### Search over biaxial strain in the (001) plane for a chosen minimum direct gap of InF3 (ReO3 type)

Target for InF3 (ReO3 type): a minimum direct gap of 4.27 eV, within 0.02 eV. I vary the biaxial strain in the (001) plane and calculate each setting with LDA in SIESTA. I can only run the calculations at -3.6, -2.4, -1.2 and 0 %.

I start at 0 %, which gives 4.11 eV. Result of the first run too low, and that run used the extreme setting at its end of the range. So I can only move one way. -1.2 % gives 4.26 eV. This is close enough to 4.27 eV, and the search ends.